### Sifting through crystals of space group P-3m1 for a given mean nearest-neighbour distance

Among 9 crystals of space group P-3m1, the aim is one with a mean nearest-neighbour distance of 2.86 Å, give or take 0.03 Å. The mean nearest-neighbour distance is calculated with rev-vdW-DF2 in Quantum ESPRESSO 7.5 for one candidate after another. Known values of mean atomic mass for all candidates are collected below.

```
candidate  mean atomic mass (u)
GeSb4S4                    76.4
HfPtS4                     83.6
Pb2Bi2Te5                 163.4
W2SeS3                     90.5
HC                          6.5
GaCI                       69.5
ZrSn2S6                    57.9
ZrHfS4                     66.3
Sb2Se3                     96.1
```

Guided by earlier results for crystals of space group P-3m1, the search relies on the finding that those with a higher mean atomic mass mostly show a larger mean nearest-neighbour distance.

Starting with W2SeS3, the calculation gives 2.44 Å.

To bring the value up, a crystal with a higher mean atomic mass is chosen: Sb2Se3, at 96.1 u. It gives 2.85 Å.

This crystal fits, and the search ends here.